# Search over share of P replaced by As for a given formation energy in Al5InP6 (Cm)

For Al5InP6 (Cm), the share of P replaced by As that gives a formation energy of −0.413 eV/atom, within 0.006 eV/atom, is sought here with PBEsol in GPAW 26.7.0. The accessible settings are limited to 0, 33.3, 50, 83.3 and 100 %, and no intermediate values can be run.

The first run, at 50 %, gives −0.451 eV/atom.

This is too low, and one run does not show which way to go, so a second run is made at 83.3 %. It gives −0.411 eV/atom. The search is complete, since this value is within the tolerance.